## Searching over the pressure for a chosen volume per atom of SiC (P6_3mc)

The question is at which pressure the volume per atom of SiC (P6_3mc) reaches 9.900 Å³, within 0.020 Å³. I answered it with calculations using r2SCAN in VASP 6.6.1. Runs were only possible at 0, 2.5, 5, 7.5 and 10 GPa, so the answer is limited to those points.

The first run, at 7.5 GPa, gives 10.008 Å³.
The value so far is too high. Since pressure lowers the volume per atom, the next setting to try is 10 GPa, which gave 9.912 Å³.
With that, the target is met within tolerance and no further runs are needed.